Which of 12 crystals that contain germanium has a minimum direct gap of 1.885 eV, within 0.200 eV? The minimum direct gap is calculated for one candidate at a time with PBEsol in GPAW. For each candidate, the formation energy from earlier calculations is as follows.

| candidate | structure | formation energy (eV/atom) |
|---|---|---|
| Ge2SiN4 | R3m | -0.4093 |
| GeSe2 | I-42d | -0.2286 |
| LaTaGe2O8 | I-4m2 | -2.3245 |
| GeSn5N8 | F-43m | 0.0722 |
| TiGeO4 | I-4 | -2.2950 |
| Al2GeSnO6 | R3 | -2.1083 |
| Si5Ge2SnC4 | R3 | 0.2820 |
| HfSiGe2O8 | P3 | -2.2453 |
| Si5Ge3 | P-43m | 0.0201 |
| HfGeO4 | P4/nbm | -2.6304 |
| Ba3GeSe4 | P4/mmm | -1.4697 |
| BaGeO3 | P6_3/mmc | -2.2695 |

Among crystals that contain germanium, a higher formation energy has mostly gone with a smaller minimum direct gap in earlier results. The choice of candidates follows this rule.

Starting with GeSn5N8, the result is 0.380 eV. Too low, so the search turns to a lower formation energy, choosing Ba3GeSe4 (-1.4697 eV/atom), which gives 1.237 eV. To raise the result, Al2GeSnO6, with a lower formation energy of -2.1083 eV/atom, is calculated next: 1.872 eV. The search ends here, as this crystal fulfils the requirement.